**A crystal with a set band gap, sought among films with (110) faces that contain oxygen**

Which of 12 films with (110) faces that contain oxygen has a band gap of 2.754 eV, within 0.200 eV? Candidates are calculated one after another with PBEsol, run in Quantum ESPRESSO.

The candidates and their mean nearest-neighbour distance, taken from earlier calculations:

| candidate | crystal structure | film | mean nearest-neighbour distance (Å) |
|---|---|---|---|
| HfSiO4(110) | I4_1/amd | 9.3 Å | 1.72 |
| Zn2CdO3(110) | I4/mmm | 9.0 Å | 2.12 |
| Mg2Cd3O5(110) | – | 8 Å, Mg at the surface | 2.16 |
| TiO2(110) | I4_1/amd | 5.3 Å | 1.81 |
| Mg2ZnCdO4(110) | P4mm | 6.6 Å | 2.10 |
| AlPO4(110) | C222_1 | 5.1 Å | 1.58 |
| ZrTiO4(110) | Pmc2_1 | 10.7 Å | 1.88 |
| Nb4WO5(110) | – | 10 Å, W at the surface | 1.99 |
| Ba2LiOsO6(110) | Fm-3m | 11.4 Å | 2.06 |
| Y2Si2O7(110) | C2/m | 10.7 Å | 1.74 |
| NaAgO(110) | half-Heusler | 9.9 Å | 2.24 |
| LiInO2(110) | I4_1/amd | 4.6 Å | 2.01 |

Previous results for films with (110) faces that contain oxygen indicate that a larger mean nearest-neighbour distance mostly comes with a smaller band gap. Candidates were chosen with this in mind.

1. The first candidate is NaAgO(110), with a band gap of 0.000 eV.
2. Below target, so the next candidate has a smaller mean nearest-neighbour distance: Nb4WO5(110) at 1.99 Å, giving 0.000 eV.
3. To bring the result up, HfSiO4(110) is calculated next, with a smaller mean nearest-neighbour distance of 1.72 Å. It gives 4.536 eV.
4. The last two results, joined by a straight line, point to a mean nearest-neighbour distance of about 1.83 Å. Nearest among those left is TiO2(110) (1.81 Å), which gives 2.884 eV.

This crystal matches the target, so the search is stopped. Total: four runs.